Which of the 11 point defects in crystals that contain sulfur has a maximum gap near the Fermi level of 1.027 eV? A result within 0.050 eV is accepted, and the maximum gap near the Fermi level is obtained for each candidate separately from PBE calculations in the unnamed plane-wave code.

Earlier calculations give the change in volume per atom of the candidates, which is tabulated below.

```
candidate     crystal structure                      defect  change in volume (%)
CdCu2SnS4                 I-42m  Se-doped, cell of 32 atoms                  0.95
Cr4AlCuS8                 F-43m  Co-doped, cell of 28 atoms                 -1.55
NaBiS2                     R-3m  Cl-doped, cell of 28 atoms                  2.06
PbS                   rock salt   P-doped, cell of 32 atoms                 -0.76
Zn2Cd2SiGeS8               C2/m  Al-doped, cell of 56 atoms                 -0.37
Cd6Te2SeS3                 P31m  As-doped, cell of 36 atoms                  0.45
Zn7CdS8                    P3m1                     4.17% P                  0.05
Ga2HgS4                     I-4  In-doped, cell of 35 atoms                  1.59
HfSn3S8                    R-3m   P-doped, cell of 48 atoms                  0.58
Ge4Te3S                      Cm  Sb-doped, cell of 32 atoms                  0.90
HfPtSe2S2                  Imm2  Ta-doped, cell of 24 atoms                 -2.08
```

For point defects in crystals that contain sulfur, earlier results indicate that the maximum gap near the Fermi level is mostly larger where the change in volume per atom is larger. This trend is used in choosing the next candidate.

P-doped PbS is calculated first. The result is 0.278 eV. This is too low, so a crystal with a larger change in volume per atom is taken next: In-doped Ga2HgS4, whose change in volume per atom is 1.59 %. It gives 1.432 eV. A straight-line estimate gives a change in volume per atom of approximately 0.77 % for the target. Of the candidates left, Sb-doped Ge4Te3S lies nearest, at 0.90 %, and a value of 0.315 eV is found. From a linear estimate based on the last two results, the target should be met at a change in volume per atom near 1.34 %. The closest candidate left is Se-doped CdCu2SnS4, with 0.95 %, for which 0.588 eV is obtained. On the basis of the results obtained and the rule used to guide the search, the required crystal is expected to have a change in volume per atom between 0.95 % and 1.59 %. None of the candidates not yet calculated falls within this interval. The closest value found is that of In-doped Ga2HgS4, 1.432 eV, and the search is therefore ended after four runs.